What we set out to find was the thickness of a film with (100) faces that brought the minimum direct gap of Cs2PdI6 (I4/mmm) to 0.487 eV within 0.008 eV, using PBE calculations in GPAW 26.7.0. Only the settings 4.6, 9.2, 13.8 and 18.5 Å are admissible for the calculations.

The first run, at 4.6 Å, gave 0.931 eV. That first run, at the outermost setting, gave a value that was too high. Nothing lay past it, so we went the other way to 9.2 Å, and the result was 0.907 eV. The direction was right but the step was too short. The next run, further on at 18.5 Å, gave 0.485 eV. That was within the tolerance, so we stopped there.